## Strain along [0001] under uniaxial stress as a control on the band gap of Zn5Se2S3 (R3m)

The target is a band gap of 1.521 eV for Zn5Se2S3 (R3m), within 0.006 eV. We calculate with PBEsol in VASP to locate the strain along [0001] under uniaxial stress that gives it. Runs are available at -2.25, -1.5, -0.75 and 0 % and at no other setting.

A first calculation at 0 % gives 1.396 eV.

The opening run at the edge of the range returns a value below the target. That leaves settings on one side only, and -1.5 % comes next, with a result of 1.479 eV.

Drawing a straight line through the last two results places the target near -2.26 %. We take -2.25 %, the nearest setting we can use, and obtain 1.518 eV.

The value is close enough to the target, so the search concludes after three runs.